Search for the share of Si replaced by C that gives Si3Ge (P-4m2) the wanted lattice parameter c

At which share of Si replaced by C does the lattice parameter c of Si3Ge (P-4m2) reach 4.281 Å, within 0.020 Å? This was determined with PET-OMat-S calculations in UPET. Only the settings 0, 33.3, 50, 83.3 and 100 % were accessible in the calculations.

Starting at 33.3 %, the calculation yields 4.906 Å.

A second run at 50 % is needed, since the first value lies above the target and says nothing about the direction. It returns 4.736 Å.

Next, 100 % is chosen as the available setting nearest to 95 %, where a straight line through the last two results meets the target. It gives 4.229 Å.

As 50 % and 100 % give results on either side of the target, the search continues at 83.3 %, which lies between them. The value there is 4.286 Å.

The result meets the target of 4.281 Å within the tolerance, which ends the search.

By interpolation, the setting that gives exactly 4.281 Å is close to 84.8 %.